We searched for the pressure that brought the electronic permittivity of BaTiO3 (Amm2) to 6.286, within 0.030, using LDA calculations in Quantum ESPRESSO 7.5. The crystal structures had been relaxed beforehand with PBEsol. The available settings were 0, 2.5, 5 and 10 GPa, and no runs were made at other values.

We started at 5 GPa, which gave 6.466.
This came out too high, but one run alone did not show the direction, so a second run followed at 0 GPa, giving 6.134.
The last two runs, joined by a straight line, pointed to about 2.3 GPa. The next run was therefore made at 2.5 GPa, the nearest available setting, and gave 6.306.
With this result inside the tolerance, the search was complete after three runs.